Task: find the strain along [001] under uniaxial stress at which the transverse strain of Ca2Mg4Bi3As (Cm) reaches -0.580 %, within 0.070 %. Each trial is a MACE-MPA-0 calculation in MACE. You may choose from -2.4, -1.2, +1.2 and +2.4 %, and no other settings are possible.

We start at -1.2 % and obtain 0.336 %. So far the result is too high, and it is known that a crystal that is stretched in one direction usually shrinks across it. The search therefore continues with +1.2 % and obtains -0.320 %. The last two runs, joined by a straight line, point to about +2.2 %. At +2.4 %, the nearest setting available, the result is -0.627 %. This result lies within the tolerance, and the search ends here.